A target band gap among crystals that contain lead

The search covers 9 crystals that contain lead and looks for a band gap of 0.51 eV, allowing 0.08 eV. Candidates are calculated singly with WC, using FLEUR MaX-R8.1. A prior relaxation with PBE provided the crystal structures on which these calculations are based.

Each candidate's mean atomic mass is already known and serves as a guide. The values are listed below.

| candidate | structure | mean atomic mass (u) |
|---|---|---|
| CaPbF4 | P4/mmm | 53.88 |
| TiPbSO2 | P4/mmm | 63.83 |
| Ge2PbTe3 | P-3m1 | 122.54 |
| ZrTiPb2O6 | I4/m | 64.95 |
| W3GePb5 | Fmm2 | 184.46 |
| Pb2TeSe | P4/mmm | 155.24 |
| GaPb | I-4m2 | 138.46 |
| SrTi2PbO6 | P4/mmm | 48.65 |
| BaPbO2 | P4/mmm | 94.13 |

The choice is guided by earlier results for crystals that contain lead, where the band gap is mostly smaller when the mean atomic mass is higher. Starting the search, BaPbO2 is calculated first and gives 0.68 eV. This is too high, so the next candidate should have a higher mean atomic mass. The choice is Ge2PbTe3, whose mean atomic mass is 122.54 u, and it gives 0.49 eV. This crystal is therefore the one the search was looking for, and the search ends after two runs.